The strain along [010] under uniaxial stress is sought at which Si2GeSnO8 (P2/m) has a band gap of 2.01 eV within 0.01 eV. Each run is a PBE calculation in GPAW. Calculations are available only at 0, +1, +2 and +3 %.

Starting at 0 % gives 2.15 eV.

The first run used an extreme setting and gave a value that is too high, which leaves settings on one side only. The next is +1 %, giving 2.08 eV.

By a straight line through the last two results, the target lies at about +2.0 %. Run at the nearest setting, +2 %: 2.01 eV.

This meets the target within the tolerance, and no further runs are needed.